**The band gap of TaSbO5 (I4mm) as we varied the pressure**

What we set out to find was the pressure that brought the band gap of TaSbO5 (I4mm) to 2.208 eV within 0.001 eV, using PBEsol calculations in GPAW 26.7.0. Only the settings 0, 2.5, 5 and 7.5 GPa are admissible for the calculations.

Our first try was at 7.5 GPa, which came out at 2.211 eV.

That first run, at the outermost setting, gave a value that was too high. Nothing lay past it, so we went the other way to 5 GPa, and the result was 2.208 eV.

This was close enough to 2.208 eV, so no further runs were needed.